Target: a band gap of 2.157 eV (within 0.300 eV) among 14 crystals that contain magnesium. Candidates are calculated one at a time with PBE0@PBE using GPAW. The crystal structures were relaxed beforehand with PBEsol.

The candidates and their mean atomic masses, known in advance:

| candidate | mean atomic mass (u) |
|---|---|
| Mg3CdO4 (Amm2) | 31.17 |
| MgZn3O4 (Pm) | 35.56 |
| MgSiO3 (R-3) | 20.08 |
| MgCN2 (R-3m) | 16.08 |
| MgGeO3 (Cm) | 28.99 |
| Mg2ZnO3 (Immm) | 27.00 |
| CsRbMg2F6 (P4/mmm) | 38.10 |
| LiMgBO3 (C2/c) | 15.01 |
| MgCd3O4 (Amm2) | 53.19 |
| Mg2SiGeN4 (P2_1) | 25.67 |
| MgMoN2 (P6_3/mmc) | 37.07 |
| MgZnCd2Te3Se (P1) | 97.03 |
| MgAl4HgO8 (F-43m) | 32.92 |
| MgZn2CdO4 (Pm) | 41.43 |

Within crystals that contain magnesium, earlier data link a higher mean atomic mass with a smaller band gap in most cases. This guides the choice, and the rule is not applied beyond crystals that contain magnesium.

1. A first calculation for MgZn3O4 yields 3.850 eV.
2. The result exceeds the target. Next is MgCd3O4, whose mean atomic mass is higher at 53.19 u, and it gives 2.349 eV.

This matches the target of 2.157 eV within the tolerance, so the crystal is the one looked for.